### SiGeSn2 (Pmm2): solving for the strain along [001] under uniaxial stress at a wanted transverse strain

The aim is the strain along [001] under uniaxial stress at which SiGeSn2 (Pmm2) has a transverse strain of 0.24 % (tolerance 0.05 %). Runs were done with MACE-MPA-0 in MACE 0.3.16. The setting can only take the values -1, -0.5, +0.5 and +1 %.

First run, at +0.5 %: -0.23 %. Current result: too low. A crystal that is stretched in one direction usually shrinks across it, so the correction points one way, and -1 % is the next run. It gives 0.45 %. A straight line through the last two runs hits the target at about -0.54 %. The nearest available setting is -0.5 %, which gives 0.22 %. That is close enough to 0.24 % to be within the tolerance, so no further runs are needed.